This search targets a band gap of 0.6 eV, within 0.1 eV, among 13 crystals of space group P-43m. Each candidate is calculated separately with LDA in Elk. Before the calculations, each crystal structure was relaxed with PBEsol. The mean atomic mass of each candidate is already known and listed below.

```
candidate  mean atomic mass (u)
Al4Sb3P                    63.0
Cd4Se3S                    89.8
ZnCd3Te4                  114.1
Al4As3P                    45.5
Al4Sb3As                   68.5
AlIn3Sb4                  107.3
InB3N4                     25.4
B4SbAs3                    48.7
Na3CaYTe4                  78.7
GaIn3Sb4                  112.7
TaSi3Ge4                   69.5
Zn4SeS3                    54.6
Ga3InP4                    56.0
```

Prior data on crystals of space group P-43m link a higher mean atomic mass with a smaller band gap in most cases. This relation directs the search.

Starting with B4SbAs3, we obtain a band gap of 1.0 eV.

Since the value lies above the target, we choose Ga3InP4, a crystal with a higher mean atomic mass (56.0 u). It returns 1.1 eV.

The rule of thumb fails for Ga3InP4, whose result moved away from the target. The mean atomic mass alone does not decide the outcome. To lower the result, the search moves to a higher mean atomic mass with TaSi3Ge4 (69.5 u), which gives 0.0 eV.

Linear estimation gives a mean atomic mass of about 62.1 u for the target. Among the candidates left, Al4Sb3P lies nearest at 63.0 u, and its result is 0.8 eV.

From a straight line through the latest two points, the target corresponds to a mean atomic mass of about 64.6 u. We calculate Al4Sb3As (68.5 u), the closest match, and obtain 0.7 eV.

This is the crystal sought, and the search ends after five runs.